**Crystals that contain boron and their Grüneisen parameters: finding a match**

So here's the problem: of 15 crystals that contain boron, which one has a Grüneisen parameter of 1.25, to within 0.04? We'll compute the Grüneisen parameter one candidate at a time, with PET-OMAD-S in UPET 0.3.1. From earlier calculations, we already know the bulk modulus of each candidate:

| candidate | structure | bulk modulus (GPa) |
|---|---|---|
| CoW2B2 | Immm | 320.89 |
| BP | zinc blende | 159.49 |
| InB3P4 | I-42m | 128.98 |
| B3P2N | Imm2 | 201.93 |
| MgNi3B | Pm-3m | 156.01 |
| Ti3AlB | Pm-3m | 129.90 |
| CaGeBH | P3m1 | 81.20 |
| ScZr2B6 | R-3m | 211.93 |
| B3SbAs2 | Imm2 | 120.00 |
| TaMo2B6 | R-3m | 286.80 |
| Zr2AlB6 | R-3m | 209.98 |
| V2MoB6 | R-3m | 262.18 |
| AlB2N3 | Cmc2_1 | 289.80 |
| Al3BAs4 | P-43m | 77.50 |
| Sc2TiB6 | R-3m | 200.51 |

The choice is guided by earlier results for crystals that contain boron, in which a higher bulk modulus mostly came with a larger Grüneisen parameter. So we try MgNi3B first, and the Grüneisen parameter is 1.59. Since that's too high, we look for a lower bulk modulus. For InB3P4 the bulk modulus is 128.98 GPa, and the result is 0.57. Too low. We go to a higher bulk modulus and take Ti3AlB, whose bulk modulus is 129.90 GPa. That gives 1.27. This result falls within the tolerance, which makes this crystal the one being looked for.